### Crystals of space group I4mm that contain germanium screened by volume per atom

The question is which of 9 crystals of space group I4mm that contain germanium reaches a volume per atom of 14.00 Å³ to within 0.20 Å³. Candidates are calculated one after another with PBEsol in VASP. Already available for all candidates is the mean atomic mass, tabulated below.

| candidate | mean atomic mass (u) |
|---|---|
| EuCoGe3 | 85.8 |
| EuPtGe3 | 113.0 |
| EuPdGe3 | 95.3 |
| HfW2Si3Ge3 | 94.3 |
| LaRuGe3 | 91.6 |
| W2MoSi5Ge | 75.2 |
| EuNiGe3 | 85.7 |
| TaW2Si3Ge3 | 94.5 |
| TaNb3In2Ge4Sb2 | 101.9 |

The choice is guided by earlier results for crystals of space group I4mm that contain germanium: in most of them, a higher mean atomic mass is accompanied by a larger volume per atom.

The calculation of TaNb3In2Ge4Sb2, as first candidate, yields 18.81 Å³.

The result exceeds the target. The next candidate therefore has a lower mean atomic mass: EuNiGe3 (85.7 u), which gives 17.86 Å³.

Too high. Moving to a lower mean atomic mass, the search takes W2MoSi5Ge, whose mean atomic mass is 75.2 u, and obtains 13.60 Å³.

Search concluded without a match. On the results so far and the selection rule, the sought crystal should have a mean atomic mass between 75.2 u and 85.7 u, yet none of the remaining candidates falls within that interval. The closest value obtained was that of W2MoSi5Ge, at 13.60 Å³.